Finding the share of N replaced by P that gives BC2N (Pmm2) a chosen density

We want the share of N replaced by P at which BC2N (Pmm2) has a density of 3.320 g/cm³. A deviation of up to 0.008 g/cm³ is acceptable. The calculations use PET-OMAD-S in UPET. Runs are available only at 0, 33.3, 66.7 and 100 %.

We begin at 33.3 %. The result is 3.426 g/cm³. We are above the target. To learn the direction, a second run is needed. At 0 % it gives 3.472 g/cm³. Wrong direction. The run at 100 %, on the opposite side, yields 3.317 g/cm³. That result is close enough to the target of 3.320 g/cm³. The search stops here.

For reference, the next table gathers all of these runs in the order in which they were done.

```
share replaced (%)  density (g/cm³)
33.3                          3.426
0                             3.472
100                           3.317
```